Looking for the strain along [100] under uniaxial stress that gives KInSeO (Pmm2) the wanted uniaxial stress

This search looks for the strain along [100] under uniaxial stress that brings the uniaxial stress of KInSeO (Pmm2) to 1.4 GPa (tolerance 0.1 GPa). Calculations use MACE-MPA-0 in MACE. The available settings are limited to -2.4, -1.2, +1.2 and +2.4 %, and the answer must be sought among these.

Starting point -2.4 %, result -1.4 GPa. -1.2 % is the next setting to try, since the current value is too low and more stretching needs more tensile stress. It comes out at -0.7 GPa.

From a straight line through the two latest results, the target should be near +2.4 %. At +2.4 %, the closest option, the result is 1.4 GPa. That is within the tolerance, so the search stops here after three runs.